## A crystal with the target maximum zone-centre phonon frequency without LO shift among crystals of space group P-3m1

I looked for a crystal among 12 crystals of space group P-3m1 with a maximum zone-centre phonon frequency without LO shift of 587 cm⁻¹, within 20 cm⁻¹, calculating the maximum zone-centre phonon frequency without LO shift for one candidate at a time with SevenNet-0 in SevenNet 0.13.0.

For reference, the candidates and their bulk modulus, known from earlier calculations, are:

```
candidate   bulk modulus (GPa)
ZrMoN2                     342
VMnSb2                      86
Mo4BP2C                    280
ScGaAu2Se4                  53
MnFe3Co2                    84
Nb2GeO6                    162
LuYO3                      154
Mn3Co2Ni                   123
Co2NiGe6                   112
ScAlAg2O4                  129
Ni3PtSi2                   231
AgAu5Sn6                    67
```

For crystals of space group P-3m1, earlier calculations show that the maximum zone-centre phonon frequency without LO shift mostly rises with the bulk modulus: a higher bulk modulus usually comes with a higher maximum zone-centre phonon frequency without LO shift. This guided my choice.

For the first candidate, Ni3PtSi2, the calculation gives 377 cm⁻¹.

Because this is too low, I picked ZrMoN2 next, with a higher bulk modulus (342 GPa). The calculation yields 606 cm⁻¹.

With this result, the crystal meets the target value 587 cm⁻¹, and no further candidates were needed.